Search among crystals of space group P3m1 for a target density

A density of 4.66 g/cm³, within 0.20 g/cm³, is looked for among 11 crystals of space group P3m1. Candidates are calculated singly with WC in SIESTA. The table below gives the known mean atomic mass of every candidate.

```
candidate    mean atomic mass (u)
AlCuNF                         31
InNi2CuSb                      84
Si7Ge                          34
Mg2Mn2Te3Se                    78
HfTaWN3                        98
Sc2AlInN4                      36
AlGa2SbAs2                     73
Si2GeC                         35
AlAgTe2                        98
GaAgO2                         52
CuAsS2                         51
```

Among crystals of space group P3m1, a higher mean atomic mass has mostly been found together with a higher density in earlier results. The choice of the next candidate was guided by this.

For GaAgO2, the first candidate, a density of 6.48 g/cm³ is calculated.

The result is above the target. Sc2AlInN4, whose mean atomic mass is lower (36 u), is calculated next, and 4.38 g/cm³ is obtained.

The value lies below the target, and a candidate with a higher mean atomic mass is taken: CuAsS2 (51 u), which gives 4.64 g/cm³.

Since the result lies within the tolerance of the target, the search among the crystals is ended here, after three runs.